# Electron affinity of GeSe (single layer) as a function of strain along a shortest lattice vector under uniaxial stress

At which strain along a shortest lattice vector under uniaxial stress does the electron affinity of GeSe (single layer) reach 3.46 eV, within 0.01 eV? We answer this with r2SCAN calculations in GPAW. The calculations use structures previously relaxed with PBEsol. The accessible settings are restricted to 0, +0.75, +1.5 and +2.25 %.

Starting at +0.75 % gives 3.33 eV. Too low, but the trend is not yet known. A second run at 0 % yields 3.26 eV.

From a straight line through the last two points, the target lies near +2.14 %. The run at +2.25 %, closest to it, yields 3.46 eV. After three runs, the result at +2.25 %, 3.46 eV, matches the target.